For Na2HfZnO4 (C2/m), the shear strain between [010] and [100] is to be found at which the mean nearest-neighbour distance equals 2.1892 Å within 0.0006 Å. To this end, a series of calculations is performed in SIESTA with PBE. Runs were possible at 0, +1.2, +2.4 and +3.6 % only, and the discussion below is confined to these settings.

A first run is made at 0 %, yielding 2.1966 Å.

The value obtained at the extreme setting used first is too high. This leaves only the settings on one side to be examined, beginning with +1.2 %, for which the calculation gives 2.1946 Å.

The straight line defined by the last two results crosses the target at roughly +4.4 %. The run at +3.6 %, the nearest setting, gives 2.1841 Å.

A straight line through the last two results reaches the target at about +2.4 %. The nearest available setting is +2.4 %, which gives 2.1894 Å.

This lies within the tolerance, and the search therefore ends after four runs.